Using PBEsol in GPAW, we vary the strain along [11-20] under uniaxial stress for Cd (hcp) until its density comes to 9.042 g/cm³, within 0.005 g/cm³. Only the settings 0, +0.75, +1.5 and +2.25 % are available for runs.

We start at 0 % and obtain 9.101 g/cm³.

Because stretching a crystal usually lowers its density, a value that is too high calls for +1.5 % next. This run gives 9.045 g/cm³. This result is close enough to 9.042 g/cm³, so we stop here.